The question is at which biaxial strain in the (100) plane the density of Ca3ZnF8 (Cmmm) reaches 3.030 g/cm³, within 0.009 g/cm³. Calculations with MACE-MPA-0 in MACE answer it. Runs are available only at -3.6, -2.4, -1.2 and 0 %.

The search starts at -3.6 %. The result is 3.208 g/cm³. So far the result is too high. Because stretching a crystal usually lowers its density, the search moved to -2.4 %. That run gave 3.148 g/cm³.

From a straight line through the last two runs, the target lies at about 0.0 %. At 0 %, the nearest setting, the result is 3.035 g/cm³. This is within the tolerance of the target, so the search stops.